This entry searches 11 crystals that contain magnesium for an elastic constant C44 of 50 GPa, within 2 GPa. Each candidate is calculated in turn with MACE-MPA-0 in MACE.

Earlier calculations provide these values of the formation energy:

```
candidate	formation energy (eV/atom)
MgGeO3 (R32)	-2.225
Mg3Zn2CdSe6 (P31m)	-0.974
Mg4HgSe2S3 (R3m)	-1.108
Mg2Zn2CdS5 (R3m)	-1.001
MgCd2SeS2 (P3m1)	-0.860
Mg2Cd4Se3S3 (P-3m1)	-0.772
MgGa4CdO8 (R3m)	-2.000
Mg2ZrO4 (spinel)	-3.055
MgHgTeSe (P3m1)	-0.602
LaMgPO (R-3m)	-2.111
MgAg (R-3m)	-0.129
```

For crystals that contain magnesium, the elastic constant C44 mostly falls as the formation energy rises. Earlier results show this. The choice of the next candidate follows it.

The first run is for Mg2ZrO4. Its elastic constant C44 is 66 GPa. This is too high. A crystal with a higher formation energy is next: MgGeO3, with -2.225 eV/atom. It gives 91 GPa. The run for MgGeO3 went the wrong way. The formation energy evidently does not settle the outcome by itself. To bring the value down, a candidate with a higher formation energy is needed. MgCd2SeS2, whose formation energy is -0.860 eV/atom, gives 13 GPa. This is too low. A crystal with a lower formation energy is next: LaMgPO, with -2.111 eV/atom. It gives 58 GPa. By a straight line through the last two results, the target lies at a formation energy of about -1.889 eV/atom. Among those not yet calculated, MgGa4CdO8 is closest, with -2.000 eV/atom. Its result is 49 GPa. That is close enough to 50 GPa. This crystal is the one looked for.